### Which of the crystals that contain niobium has the wanted formation energy

PBE calculations in CP2K are used to find, among 12 crystals that contain niobium, one with a formation energy of -0.69 eV/atom. A result within 0.09 eV/atom counts as a match. Candidates are calculated one by one.

The mean nearest-neighbour distances of the candidates come from earlier calculations. They are as follows.

| candidate | mean nearest-neighbour distance (Å) |
|---|---|
| Zr2TaNbO8 (P-4m2) | 2.07 |
| Ta5NbSb2 (P-4m2) | 2.73 |
| NbBiSe4 (Cmmm) | 2.65 |
| Hf3Nb2N5 (R-3m) | 2.23 |
| Nb2Mo2Si5Ge3 (Amm2) | 2.68 |
| Hf2Ta2NbC5 (R-3m) | 2.25 |
| Ti3NbSi3Ge (Pm) | 2.60 |
| Nb5P6 (P6_3/mcm) | 2.52 |
| TaNb2C3 (Immm) | 2.23 |
| TiNbAl10 (P312) | 2.81 |
| NbGaO4 (Cmmm) | 2.00 |
| NbRuMo2 (Heusler) | 2.74 |

Earlier results for crystals that contain niobium show that a larger mean nearest-neighbour distance mostly goes with a higher formation energy. This guides the choice of candidates.

NbRuMo2 is calculated first. It gives 0.09 eV/atom.

The result is above the target. The next candidate should have a smaller mean nearest-neighbour distance. Nb5P6, at 2.52 Å, gives -0.72 eV/atom.

This crystal is the match. The search took two runs.